For MgGeN2 (P3m1), the density should reach 4.23 g/cm³, within 0.01 g/cm³. The task is to find the biaxial strain in the (0001) plane at which this happens. Each run is a PET-MAD-S 1.6 calculation in UPET. Results can be computed for -0.8, 0, +0.8 and +1.6 %, but not for any other setting.

The first calculation is at 0 %. The result is 4.34 g/cm³.

So far the result is too high. Since stretching a crystal usually lowers its density, the next setting should be +1.6 %. The run with +1.6 % gives 4.23 g/cm³. At +1.6 %, the value is 4.23 g/cm³. This counts as a match for 4.23 g/cm³. In total, two runs were made.